Screening crystals of space group I-4m2 that contain selenium for a desired Debye temperature

Which of 10 crystals of space group I-4m2 that contain selenium has a Debye temperature of 229.1 K, within a tolerance of 7.0 K? To answer this, the Debye temperature of individual candidates is calculated in turn with PBEsol in the unnamed code. For each candidate, the mean nearest-neighbour distance has been determined in previous calculations, as summarised in the table below.

| candidate | mean nearest-neighbour distance (Å) |
|---|---|
| Cd5Se2S3 | 2.5579 |
| In2AgBiSe2 | 2.6749 |
| In2CuPSe2 | 2.4690 |
| MgHg4Se5 | 2.6307 |
| Zn5Se2S3 | 2.3589 |
| Hg5Se2S3 | 2.5798 |
| Ga2CuPSe2 | 2.3641 |
| Zn3Be2SeS4 | 2.2322 |
| Cd3Hg2SeS4 | 2.5425 |
| In2CuAsSe2 | 2.5105 |

As earlier results for crystals of space group I-4m2 that contain selenium show, those with a larger mean nearest-neighbour distance mostly have a lower Debye temperature, and this relationship informs the order in which candidates are examined. For Cd5Se2S3, the first crystal considered, the Debye temperature comes out as 202.4 K. To raise the result, a candidate with a smaller mean nearest-neighbour distance is selected, namely In2CuAsSe2 (2.5105 Å). It yields 229.3 K. With this result, the crystal sought has been found, the target of 229.1 K having been met after two runs.